The aim was to find which of 11 films with (100) faces had an ionisation energy of 5.17 eV, within 0.09 eV. The ionisation energy was calculated for one candidate at a time with PBE in Quantum ESPRESSO 7.5.

Earlier calculations had already given the band gap for every candidate. These values are shown in the table.

```
candidate	crystal structure	film	band gap (eV)
Ga2SbP(100)	Pmn2_1	6.2 Å	0.67
NaTaO3(100)	Cmcm	3.6 Å	2.85
HfTiO4(100)	Pmn2_1	7.8 Å	3.92
LuTiClO3(100)	C2/m	4.8 Å	2.56
Si5Ge2C(100)	I-4	13.2 Å	0.43
VPO4(100)	I-4	10.5 Å	0.47
LaSbTe(100)	P4/nmm	4.4 Å	0.18
Pb5Te4Se(100)	C2/m	19.8 Å	0.79
HfNF(100)	Pmn2_1	8.3 Å	1.89
TiWO5(100)	Pmn2_1	5.7 Å	1.89
Ga4SbAsP2(100)	–	8 Å, Sb at the surface	1.40
```

Among films with (100) faces, a larger band gap had mostly gone with a higher ionisation energy in earlier results. The search used this as a guide, within films with (100) faces only.

1. For TiWO5(100), the first candidate, the result was 7.10 eV.
2. Too high. A smaller band gap was sought, and LaSbTe(100), at 0.18 eV, gave 4.88 eV.
3. A straight line through the two latest results set the target near a band gap of 0.40 eV, so Si5Ge2C(100), at 0.43 eV, was calculated next. It gave 4.85 eV.
4. The rule of thumb failed for Si5Ge2C(100), whose result lay further from the target. The band gap was therefore not the whole story, and the search proceeded. Since the value fell short of the target, Pb5Te4Se(100) was chosen for its larger band gap of 0.79 eV. Its result was 4.82 eV.
5. With Pb5Te4Se(100) the result moved away from the target, contrary to the rule of thumb. More than the band gap was involved, so the search went on. Since the value fell short of the target, Ga4SbAsP2(100) was chosen for its larger band gap of 1.40 eV. Its result was 5.15 eV.

This was the crystal sought, and the search for 5.17 eV ended after five runs.